# Finding the biaxial strain in the (10-10) plane that gives YNi4B (P6/mmm) the volume per atom we want

The question here is simple: which biaxial strain in the (10-10) plane gives YNi4B (P6/mmm) a volume per atom of 12.54 Å³, to within 0.03 Å³? We answer it step by step with PBEsol calculations in GPAW 26.7.0. Runs are possible at 0, +1.2, +2.4 and +3.6 %, and at no other settings in between or beyond these.

A first run at 0 % returns 11.98 Å³. At the moment the value is too low. It helps to recall that stretching a crystal usually gives it more volume. Following this, we choose +1.2 %, and the result is 12.15 Å³. If we draw a straight line through the last two results, it meets the target at roughly +4.0 %. We therefore run at +3.6 %, the closest available setting, and get 12.52 Å³. That falls within the tolerance, and the search is complete.